Runs with PBEsol in VASP 6.6.1 were used to locate the biaxial strain in the (0001) plane at which the strain normal to the plane of Ti3WC4 (R-3m) equals −1.3 % to within 0.1 %. The set of possible settings is fixed: -2, -1, +1 and +2 %.

A first calculation at −2 % returns 1.3 %. So far the value is too high. The next setting follows from the fact that a crystal that is stretched in a plane usually gets thinner across it, which points to +1 %. Its result is −0.6 %. The straight line through the two most recent points crosses the target at about +2.1 %. Running at +2 %, the nearest option, gives −1.3 %. With this result inside the tolerance, the search is complete after three runs.